The task is to find the biaxial strain in the (001) plane at which Ga4Sb2AsP (Cm) has a density of 5.181 g/cm³, within 0.009 g/cm³. The runs use MACE-MPA-0 in MACE 0.3.16. Only the following settings are available: -3, -2, -1 and 0 %.

To begin, 0 % is tried, giving 5.066 g/cm³. So far the result is too low, and stretching a crystal usually lowers its density. This points to -1 % as the next setting. It gives 5.125 g/cm³.

The straight line through the last two points meets the target near -1.9 %. Next, then, is -2 %, with 5.184 g/cm³. Here the result meets the target of 5.181 g/cm³ within the tolerance, and the search is finished.